**CoSi (P2_13): finding the pressure that gives a chosen density**

This search looks for the pressure that brings the density of CoSi (P2_13) to 7.12 g/cm³, with a tolerance of 0.02 g/cm³, using PET-MAD-S 1.6 calculations run in UPET. The calculations are restricted to the following settings: 0, 4, 8 and 12 GPa.

A first calculation at 0 GPa gives a value of 6.89 g/cm³. With the value too low, the choice of the next setting follows from the fact that pressure raises the density. Accordingly, 4 GPa is tried next, and it yields 7.01 g/cm³. From a straight line through the latest two values, the target falls at roughly 7.7 GPa. Running the nearest setting, 8 GPa, gives 7.13 g/cm³. The result is close enough to the target of 7.12 g/cm³, and the search stops after three runs.